**Volume per atom of SiC (R3m) as a function of strain along [0001] under uniaxial stress**

The aim is the strain along [0001] under uniaxial stress at which SiC (R3m) has a volume per atom of 10.564 Å³, within 0.009 Å³. Runs with MACE-MPA-0 in MACE are used to find it. The available settings are limited to -0.75, 0, +0.75 and +1.5 %.

Starting at +1.5 % gives a value of 10.694 Å³.

So far the value was too high. The next setting, +0.75 %, lies on the side indicated by the fact that stretching a crystal usually gives it more volume. Its result was 10.630 Å³.

A linear estimate points to roughly −0.02 %, so the next run is at the nearest setting, 0 %. It gives 10.567 Å³.

The value is close enough to the target, so no further run is needed. The search took three runs.